Searching crystals of two elements for a given cohesive energy

Which of these 12 crystals of two elements has a cohesive energy of 3.409 eV/atom, within 0.100 eV/atom? We find out by calculating one candidate after another with RPA@HF in VASP. The crystal structures were relaxed beforehand with r2SCAN, a different method from the one used here.

The mean atomic mass of every candidate is already known:

```
candidate     structure  mean atomic mass (u)
SeO3               R-3c                 31.74
Li3Sb            I4/mmm                 35.65
Ag3P               R-3m                 88.65
BSb            wurtzite                 66.28
CaSe        zinc blende                 59.52
AlSb           wurtzite                 74.37
AlN           NiAs type                 20.49
Rb2O       antifluorite                 62.31
CaF2           fluorite                 26.02
AlAs        zinc blende                 50.95
CaF2               Pnnm                 26.02
CaF2             rutile                 26.02
```

Among crystals of two elements, a higher mean atomic mass has mostly gone with a lower cohesive energy in earlier results, so the search uses that.

1. We start with CaF2 (fluorite), which gives 5.243 eV/atom.
2. Too high, so we go to a higher mean atomic mass: CaSe (59.52 u), which gives 4.005 eV/atom.
3. The last two results, on a straight line, point to a mean atomic mass of about 75.65 u. AlSb is closest with 74.37 u and gives 3.102 eV/atom.
4. Join the last two results with a straight line and the target falls at a mean atomic mass near 69.32 u. We take BSb, with 66.28 u, and get 3.740 eV/atom.

After four runs, the search ends without a match. The rule behind the search, together with the results, puts the mean atomic mass of the wanted crystal between 66.28 u and 74.37 u, and no candidate we have not yet tried lies in that interval. The nearest result was for AlSb, with 3.102 eV/atom.